Finding a crystal with a chosen volume per atom among crystals of space group Imm2

The volume per atom should be 23.3 Å³, within 1.0 Å³. Candidates: 11 crystals of space group Imm2, calculated in turn with PBEsol in Quantum ESPRESSO. Already available for all candidates is the mean atomic mass:

| candidate | mean atomic mass (u) |
|---|---|
| Co3Pd | 70.80 |
| Cd3Te2Se | 111.90 |
| Zn2HgSe2S | 86.89 |
| CsRbSnI5Br | 116.83 |
| CsRbGeI5Br | 111.71 |
| Zn2CdSe2S | 72.20 |
| CsRbSiI5Br | 106.76 |
| TaVN2 | 64.98 |
| In3SbAsP | 95.35 |
| GaB2Sb3 | 76.10 |
| HfTaW2Mo2 | 153.17 |

In earlier results for crystals of space group Imm2, mean atomic mass and volume per atom mostly rise together: a higher mean atomic mass goes with a larger volume per atom. The next candidate is chosen on that basis.

CsRbSnI5Br is calculated first and gives 41.2 Å³. Too high. Zn2CdSe2S, whose mean atomic mass is 72.20 u, is lower in mean atomic mass and gives 23.0 Å³. That is within the tolerance around the target of 23.3 Å³, so this crystal is the answer. The search took two runs.